# Search over biaxial strain in the (001) plane for a chosen in-plane stress of ZrHf4N5 (I4/mmm)

The aim was to find the biaxial strain in the (001) plane at which the in-plane stress of ZrHf4N5 (I4/mmm) reached 11.2 GPa, within 1.0 GPa. Calculations with r2SCAN in VASP 6.6.1 were used. Runs were possible only at -2, -1, +1 and +2 %.

At +1 %, the first run gave 6.1 GPa. The last value came out too low. As more stretching needs more tensile stress, the appropriate side was clear, and +2 % produced 11.6 GPa. As this lay within the tolerance, the search stopped here, having used two runs.